Picking a crystal with a set density of states near the Fermi level from crystals that contain tin

To find a crystal among 9 crystals that contain tin with a density of states near the Fermi level of 0.136 states/eV per atom (within 0.020 states/eV per atom), I calculated candidates one at a time using optB88-vdW in CP2K 2026.2.

Based on earlier calculations, the candidates have the following mean nearest-neighbour distance:

```
candidate         mean nearest-neighbour distance (Å)
NbSnS4 (P-6m2)                                  2.573
Ga3Pt2Sn (R3m)                                  2.625
Si3Sn2C5 (R3m)                                  1.885
MoSnTe4 (P2/m)                                  2.809
WSnSe2S2 (P3m1)                                 2.575
InAuPd2Sn (P3m1)                                2.728
TiTaSn2O6 (Pmm2)                                2.044
Zr4Ge3Sn (P3m1)                                 2.755
MoSnTeSe3 (P3m1)                                2.788
```

For crystals that contain tin, earlier results suggest that a larger mean nearest-neighbour distance usually comes with a higher density of states near the Fermi level, so the choice follows that trend.

For InAuPd2Sn, the first candidate, the calculation gives 0.460 states/eV per atom.

With the last result too high, TiTaSn2O6 follows (mean nearest-neighbour distance 2.044 Å, which is smaller), and it gives 0.398 states/eV per atom.

That is too high, so a crystal with a smaller mean nearest-neighbour distance comes next: Si3Sn2C5, whose mean nearest-neighbour distance is 1.885 Å. It gives 0.148 states/eV per atom.

This crystal matches 0.136 states/eV per atom within tolerance, which ends the search.